Which strain along the line at right angles to a shortest lattice vector under uniaxial stress gives PbIF (single layer) a minimum direct gap of 2.620 eV, within 0.001 eV? This is determined with LDA in SIESTA. No settings other than -1, 0, +1 and +2 % are available for runs.

At +1 % the result is 2.578 eV. Too low. With one run the direction is unknown, so a second run is made at +2 %: 2.531 eV. Taking the last two runs as a straight line, the target falls at about +0.1 %. The closest setting available, 0 %, yields 2.620 eV. This is within the tolerance. The search is complete after three runs.

The runs, in the order in which they were carried out, are as follows.

| strain (%) | minimum direct gap (eV) |
|---|---|
| 1 | 2.578 |
| 2 | 2.531 |
| 0 | 2.620 |